## Identifying, among crystals that contain nickel, a crystal with a given density

Which of 16 crystals that contain nickel comes to a density of 8.731 g/cm³, within 0.400 g/cm³, was determined through successive r2SCAN calculations in VASP, one candidate per run. The table below gives the known mean atomic mass of every candidate.

```
candidate              mean atomic mass (u)
NiPt2Os (P4/mmm)                      159.8
CoNiPt (I4mm)                         104.2
Al4Ni2CuIr (Pmm2)                      60.1
ZnNi3C (Pm-3m)                         50.7
NiWPb2O6 (Fm-3m)                       75.3
Al2Ni (P-3m1)                          37.6
Co2NiCu (Pmm2)                         60.0
Co2NiRuSi8 (Cm)                        41.9
NiIrSi2 (Pmn2_1)                       76.8
NiCu2Ag (P4mm)                         73.4
FeNi2Sb (Heusler)                      73.7
NiHg3 (Cu3Au type)                    165.1
AlNi (WC type)                         42.8
Ti2Ni2PtSi (P2_1/m)                    72.7
InNiSn (half-Heusler)                  97.4
FeNi (R-3m)                            57.3
```

In earlier results for crystals that contain nickel, the mean atomic mass and the density mostly rise together, and this relation guided which candidate came next.

The search begins with FeNi2Sb, which gives 9.185 g/cm³.

Too high a value calls for a lower mean atomic mass, so Ti2Ni2PtSi, with 72.7 u, follows and gives 8.760 g/cm³.

This crystal is therefore the one that was sought, and the search ended there.